**How to screen crystals of space group P-3m1 for a target formation energy**

In this example, the question is which of 10 crystals of space group P-3m1 has a formation energy of -0.7490 eV/atom, within 0.0700 eV/atom. We calculate the formation energy for one candidate at a time, using PBEsol in VASP 6.6.1.

Before starting, here is the mean atomic mass of each candidate, which is already known.

| candidate | mean atomic mass (u) |
|---|---|
| Ir2RuSi6 | 72.7 |
| AlRu3Si2 | 64.4 |
| Hf2TiSi3 | 81.5 |
| Mg4ZnSnO6 | 31.4 |
| Sr3Zr2RuO9 | 46.0 |
| EuAl2Si2 | 52.4 |
| TiNbCrN3 | 39.1 |
| In3Te2S | 105.3 |
| NaLi2LaP2 | 39.6 |
| Hf5NbC4 | 103.3 |

Since earlier results for crystals of space group P-3m1 show that a higher mean atomic mass mostly comes with a higher formation energy, the mean atomic mass gives us a hint about where to look. As a first try, NaLi2LaP2 gives -0.9333 eV/atom. This is too low, so a crystal with a higher mean atomic mass is taken next: Sr3Zr2RuO9, with 46.0 u. It gives -2.8925 eV/atom. Contrary to expectation, Sr3Zr2RuO9 moved the result away from the target. The mean atomic mass alone does not decide the outcome, and the search goes on. Because the result is too low, we choose In3Te2S, whose mean atomic mass of 105.3 u is higher. Its result is -0.3170 eV/atom. Next, we draw a straight line through the last two results. It meets the target near a mean atomic mass of 95.4 u, so we take Hf5NbC4, the closest remaining candidate at 103.3 u, and get -0.7348 eV/atom. That value is close enough to the target of -0.7490 eV/atom, and this crystal is the one the search was after. It took four runs.